The aim is to find, among 9 crystals that contain tungsten, a crystal whose formation energy is -0.3276 eV/atom to within 0.0300 eV/atom. The formation energy was computed with PET-OMat-S in UPET, one candidate at a time.

The table below gives the mean nearest-neighbour distance for each candidate, as obtained in earlier calculations.

| candidate | structure | mean nearest-neighbour distance (Å) |
|---|---|---|
| Ta2Nb2WP5 | R-3m | 2.4919 |
| Cr3W2N5 | P-6m2 | 2.1031 |
| FeWSn2 | P2_1 | 2.6764 |
| WMo7N8 | C2/m | 2.1670 |
| TiVW2 | P2/m | 2.6589 |
| Nb2PtIrW2Mo2 | P1 | 2.5945 |
| MnW | R-3m | 2.6337 |
| TaNbWSi6 | I4mm | 2.6514 |
| Ti2CuW | P4/mmm | 2.7113 |

In earlier results for crystals that contain tungsten, the mean nearest-neighbour distance and the formation energy mostly rise together, so that a larger mean nearest-neighbour distance goes with a higher formation energy. We use this to pick candidates.

Starting with Ti2CuW, we obtain a formation energy of -0.0719 eV/atom.

This is too high, so the next candidate should have a smaller mean nearest-neighbour distance. We chose Ta2Nb2WP5, with a mean nearest-neighbour distance of 2.4919 Å, which gives -0.3275 eV/atom.

This crystal therefore meets the requirement, and no further candidates need to be calculated.